To find the biaxial strain in the (010) plane at which the strain normal to the plane of GaIn4P5 (Cm) comes to 1.8 % (within 0.3 %), I did a series of LDA calculations with VASP 6.6.1. The setup allows runs at -3, -1.5, +1.5 and +3 %, but not at any other setting.

Starting at -1.5 %, the calculation gave 1.1 %. With the current value too low, and given that a crystal that is stretched in a plane usually gets thinner across it, the sensible next step was -3 %. It produced 2.4 %. Neither of the adjacent settings -3 % and -1.5 % gets within the tolerance, although 1.8 % lies between what they give. The best of them is -3 %, with 2.4 %. By linear interpolation the target would be reached at about -2.3 %, which is not one of the available settings.